Using Quantum ESPRESSO and PBEsol, we search for the share of Cl replaced by I at which KCl (rock salt) reaches a band gap of 5.094 eV within 0.060 eV. Calculations are available only at the following settings: 0, 25, 50, 75 and 100 %.

At 75 %, the first result is 4.069 eV. So far the value is below the target. A second point at 50 % gives 4.237 eV. That step went the right way but not far enough, so the next run is at 25 %, further on. It gives 4.548 eV. The direction was right, the distance too short. Going on to 0 % yields 5.136 eV. This is within the tolerance, so the search ends.